Here the goal is a volume per atom of 31.337 Å³, to within 0.800 Å³, among 11 crystals that contain gallium. I did the calculations one by one with PBEsol in the unnamed code.

For each candidate I already had the mean atomic mass, shown in this table.

```
candidate      structure  mean atomic mass (u)
GaAg2BSeS3            P1                 58.93
Ga2O3               C2/m                 37.49
Ga8In2Sb5As5          Cm                 88.54
AlGaIn2Sb4            Cm                101.67
Al2GaSb2As          P3m1                 73.69
AlGa3In2SbAs5         Cm                 80.18
Sc3Al3GaB5N12       P31m                 21.15
Cs2LiGaHF5            Cm                 43.85
Al4GaSb5            Imm2                 78.65
AlGa3AsN3           P3m1                 44.14
Ga2O3               Ia-3                 37.49
```

I chose the next candidate using a trend from earlier results: for crystals that contain gallium, a higher mean atomic mass mostly means a larger volume per atom.

The first run, on AlGa3In2SbAs5, gives 25.420 Å³. The value is too low, so AlGaIn2Sb4 is tried next for its higher mean atomic mass of 101.67 u. It gives 31.593 Å³. So this crystal is the answer, after two runs.